# A search for a target band gap of MgF2 (rutile) by adjusting the biaxial strain in the (001) plane

The aim is to find the biaxial strain in the (001) plane at which the band gap of MgF2 (rutile) reaches 10.89 eV, within 0.02 eV. Calculations with G0W0@PBE in ABINIT are used to answer this. Before these calculations, the structures were relaxed with a different method, PBE. At settings other than -1.5, 0, +1.5 and +3 %, no runs could be done.

The search begins at 0 %, and the result there is 11.13 eV.

Too high so far, and with only one run the direction is not known. A second run at +3 % gives 10.90 eV. The difference from the target is within the tolerance, and the search was complete after two runs.